## Searching crystals of two elements for a given Fermi velocity

Using VASP 6.6.1 with r2SCAN+SOC, the Fermi velocity is calculated for one of 13 crystals of two elements after another, until one comes within 0.300 ×10⁵ m/s of 4.811 ×10⁵ m/s. The crystal structures were relaxed with PBEsol before these calculations.

The table below gives the known mean atomic mass for each candidate.

```
candidate	structure	mean atomic mass (u)
LuTe	zinc blende	151.28
Cd2Pt	antifluorite	139.97
CaTl3	Cu3Au type	163.30
TaC	zinc blende	96.48
AgMo3	P4/mmm	98.93
PdIr	R-3m	149.32
AgIr3	P4/mmm	171.13
Si2Sn	antifluorite	58.29
PtGe	zinc blende	133.86
PtSn2	fluorite	144.17
ZnAu	CsCl type	131.18
Al2Pt	antifluorite	83.01
LuTe	NiAs type	151.28
```

The choice here is guided by earlier results for crystals of two elements, where a higher mean atomic mass has mostly come with a lower Fermi velocity. The first candidate is PtGe, and its Fermi velocity comes out as 9.318 ×10⁵ m/s. Too high. Moving to a higher mean atomic mass, the next choice is AgIr3 (171.13 u), which yields 4.891 ×10⁵ m/s. That matches 4.811 ×10⁵ m/s within the tolerance, so this crystal is the one sought, found after two runs.